# Search over strain along [010] under uniaxial stress for a target transverse strain of MgH2SeO5 (C2/c)

To find out which strain along [010] under uniaxial stress brought the transverse strain of MgH2SeO5 (C2/c) to 0.90 % (within 0.09 %), I did a series of calculations in VASP with PBE. The calculations could only be run at -3, -1.5, +1.5 and +3 %.

I started at +1.5 %, which gave -0.45 %. Since a crystal that is stretched in one direction usually shrinks across it and the current value was too low, the next run went to -1.5 %. That run gave 0.46 %. A straight line through the last two runs reached the target at about -3.0 %. The nearest available setting was -3 %, which gave 0.95 %. The result was within the tolerance, which ended the search after three runs.